### Matching a required bulk modulus within crystals that contain aluminium

The task is to find which of 10 crystals that contain aluminium has a bulk modulus of 117.4 GPa, within 5.0 GPa. We calculate the bulk modulus one candidate at a time with LDA in VASP.

Earlier calculations give the mean nearest-neighbour distance of each candidate, as listed below.

| candidate | mean nearest-neighbour distance (Å) |
|---|---|
| AlCu (P4/mmm) | 2.551 |
| Al6Sb2As3P (Pmm2) | 2.484 |
| AlGa4As3P2 (R3m) | 2.383 |
| V3Al3N8 (P-6) | 1.767 |
| Al5AsP4 (R3m) | 2.363 |
| AlSb (zinc blende) | 2.654 |
| HfAl3 (Cu3Au type) | 2.846 |
| TiAlN2 (P4/mmm) | 2.047 |
| MgAl2InSi2 (Pmn2_1) | 2.639 |
| Al2In2SbAs3 (Pm) | 2.520 |

Within crystals that contain aluminium, a larger mean nearest-neighbour distance mostly means a lower bulk modulus, as earlier results show. This trend steers the selection. We start with V3Al3N8, which gives 175.2 GPa. To bring the value down, we pick a crystal with a larger mean nearest-neighbour distance, TiAlN2 at 2.047 Å. It gives 289.3 GPa. The value for TiAlN2 goes the wrong way despite its mean nearest-neighbour distance. The rule of thumb has limits, and the search carries on. To bring the value down, we pick a crystal with a larger mean nearest-neighbour distance, HfAl3 at 2.846 Å. It gives 116.1 GPa. This crystal meets the target of 117.4 GPa, so the search ends after three runs.